### Candidate search for a given substitution energy among bismuth-doped crystals

Which of 10 bismuth-doped crystals has a substitution energy of 4.14 eV, within 0.20 eV? The substitution energy is calculated with PBEsol in VASP 6.6.1 for one candidate at a time.

Change in volume per atom from earlier calculations, by candidate:

```json
[
  {"candidate": "ZrC", "crystal structure": "rock salt", "defect": "Bi-doped, cell of 32 atoms", "change in volume (%)": 1.79},
  {"candidate": "V2Pb3O8", "crystal structure": "C2", "defect": "Bi-doped, cell of 26 atoms", "change in volume (%)": -1.42},
  {"candidate": "MgPb2", "crystal structure": "P-6m2", "defect": "Bi-doped, cell of 24 atoms", "change in volume (%)": 0.23},
  {"candidate": "ScAuSn", "crystal structure": "half-Heusler", "defect": "Bi-doped, cell of 24 atoms", "change in volume (%)": 1.08},
  {"candidate": "ZnSnO3", "crystal structure": "C2/m", "defect": "Bi-doped, cell of 30 atoms", "change in volume (%)": 0.91},
  {"candidate": "TaNb2N3", "crystal structure": "P-6m2", "defect": "Bi-doped, +1.5% biaxial strain in the (0001) plane, cell of 24 atoms", "change in volume (%)": 1.82},
  {"candidate": "Si2GeC", "crystal structure": "P3m1", "defect": "Bi-doped, cell of 36 atoms", "change in volume (%)": 1.90},
  {"candidate": "SnS2", "crystal structure": "I-42d", "defect": "Bi-doped, cell of 30 atoms", "change in volume (%)": 1.12},
  {"candidate": "GeO2", "crystal structure": "P4_2/mnm", "defect": "Bi-doped, cell of 24 atoms", "change in volume (%)": 7.84},
  {"candidate": "Ti5Sn3", "crystal structure": "P6_3/mcm", "defect": "Bi-doped, cell of 32 atoms", "change in volume (%)": 0.53}
]
```

Among bismuth-doped crystals, a larger change in volume per atom mostly goes with a higher substitution energy, according to earlier results. The search uses this.

1. The first candidate is Bi-doped Si2GeC, with a substitution energy of 2.51 eV.
2. The value is too low. Bi-doped GeO2, with a larger change in volume per atom of 7.84 %, comes next and gives 4.20 eV.

This meets the target. Result: Bi-doped GeO2, 4.20 eV, after two runs.